Search over pressure for the lattice parameter a of LiI (rock salt)

At which pressure does LiI (rock salt) have a lattice parameter a of 5.5730 Å? Tolerance 0.0200 Å. Runs use PBEsol in Quantum ESPRESSO. The available settings are 0, 1.5, 3 and 6 GPa. Nothing in between can be run.

Started at 0 GPa. Result: 5.9027 Å.

Value too high at this point. Pressure usually shortens the lattice parameters, so we try 3 GPa next. The run gives 5.6997 Å.

By a straight line through the last two points, the target lies at about 4.9 GPa. The run at 6 GPa, the closest setting available, gives 5.5626 Å.

This is within the tolerance of the target. The search ends.

Here are the runs in the order they were done.

| pressure (GPa) | a (Å) |
|---|---|
| 0 | 5.9027 |
| 3 | 5.6997 |
| 6 | 5.5626 |